# Screening crystals that contain barium for a specified band gap

The target is a band gap of 4.8 eV, within 0.1 eV, among 9 crystals that contain barium. Calculations with HSE06@PBE in GPAW were done for one candidate at a time. Prior to the calculations reported here, each structure was relaxed with PBEsol.

The following table lists the known mean atomic mass of each candidate.

```
candidate,mean atomic mass (u)
Ba3SnS5 (I4/mcm),76.8
BaSrZrSnO6 (P4/mmm),53.1
Ba3Ta2PbO9 (P-3m1),75.0
BaSrF4 (P4/nmm),50.2
Ba2CdAs2 (Cmc2_1),107.4
BaSrO2 (P-6m2),64.2
BaSe2 (I4/mmm),98.4
BaHF (half-Heusler),52.4
Ba3SrTe4 (Pm-3m),126.3
```

Earlier results for crystals that contain barium show that those with a higher mean atomic mass mostly have a smaller band gap, and this was used to guide the choice of candidates.

The search started with Ba3SnS5, giving a band gap of 2.7 eV.

As this is too low, a crystal with a lower mean atomic mass was needed, and BaHF, at 52.4 u, gives 4.9 eV.

This is within the tolerance, so this crystal is the one that was being looked for.